We determine the biaxial strain in the (001) plane at which the density of SrCoO3 (cubic perovskite) reaches 6.03 g/cm³ to within 0.01 g/cm³, using PBEsol calculations performed with GPAW. Calculations could be carried out only at -1, -0.5, 0, +0.5 and +1 %.

The first run, at +0.5 %, gives 5.95 g/cm³.

The current value is too low. As stretching a crystal usually lowers its density, the appropriate next setting is −0.5 %, for which the calculation returned 6.00 g/cm³.

The straight line through the preceding two runs meets the target at roughly −1.10 %. At the nearest available setting, −1 %, the result is 6.03 g/cm³.

The result agrees with the target of 6.03 g/cm³ within the tolerance, which concludes the search.